The aim is to find, among 10 films that contain lithium, one with an ionisation energy of 4.180 eV, within a tolerance of 0.090 eV. The calculations use PBEsol in SIESTA and are done one candidate at a time. The structures used here are not relaxed with the same method. They were relaxed earlier with PBE.

The table below lists the band gap of each candidate, taken from earlier calculations.

```json
[
  {"candidate": "KLi2PS4(100)", "crystal structure": "I-42m", "film": "9.8 Å", "band gap (eV)": 2.6},
  {"candidate": "LiAgF2(100)", "crystal structure": "Pmn2_1", "film": "9.4 Å", "band gap (eV)": 1.1},
  {"candidate": "LiBC(11-20)", "crystal structure": "P6_3/mmc", "film": "5.5 Å", "band gap (eV)": 0.8},
  {"candidate": "LiP5(100)", "crystal structure": "Pna2_1", "film": "10.5 Å", "band gap (eV)": 0.6},
  {"candidate": "Li2TaNbO6(11-20)", "crystal structure": "R-3", "film": "7.8 Å", "band gap (eV)": 2.6},
  {"candidate": "Li2CO3(001)", "crystal structure": "C2/c", "film": "5.8 Å", "band gap (eV)": 5.2},
  {"candidate": "Li2ZrO3(010)", "crystal structure": "C2/c", "film": "4.5 Å", "band gap (eV)": 1.7},
  {"candidate": "LiTaO3(0001)", "crystal structure": "R-3", "film": "4.8 Å", "band gap (eV)": 4.4},
  {"candidate": "Li3AgBrCl3(100)", "crystal structure": "I4mm", "film": "5.2 Å", "band gap (eV)": 3.4},
  {"candidate": "Rb2LiFeF6(11-20)", "crystal structure": "P-3m1", "film": "12.1 Å", "band gap (eV)": 0.9}
]
```

The choice is guided by what earlier results show for films that contain lithium: where the band gap is larger, the ionisation energy is mostly higher as well.

We start with LiTaO3(0001). Its ionisation energy is 6.625 eV.

The value is too high, which points to a smaller band gap. The next choice, LiBC(11-20) at 0.8 eV, yields 4.136 eV.

This crystal meets the target of 4.180 eV, and the search stops after two runs.